We search 11 crystals that contain cobalt for a Young's modulus of 341.82 GPa, within 9.00 GPa. Candidates are calculated one by one with r2SCAN in VASP. The formation energy of every candidate is known from earlier calculations. The table lists them.

```
candidate      structure  formation energy (eV/atom)
Nb4Co4Si3Ge        P-43m                       -0.61
CoNi3         Cu3Au type                        0.02
FeCo2Pb          Heusler                        0.26
TiCo           CsCl type                       -0.43
CoSi               P2_13                       -0.51
ZrCo2Si2          I4/mmm                       -0.77
CoGe2           fluorite                       -0.04
ZrCo2        cubic Laves                       -0.16
Al4Co2RhRu        I4/mmm                       -0.77
Hf2Co             I4/mcm                       -0.23
Nb4Co4SiGe3        P-43m                       -0.56
```

A guide for crystals that contain cobalt: when the formation energy is higher, the Young's modulus is mostly lower. Earlier results show this.

Starting with FeCo2Pb, we obtain 154.33 GPa. That is too low. So we take a crystal with a lower formation energy: CoSi, at -0.51 eV/atom. It gives 338.70 GPa. The target was 341.82 GPa, and this crystal meets it. We stop after two runs.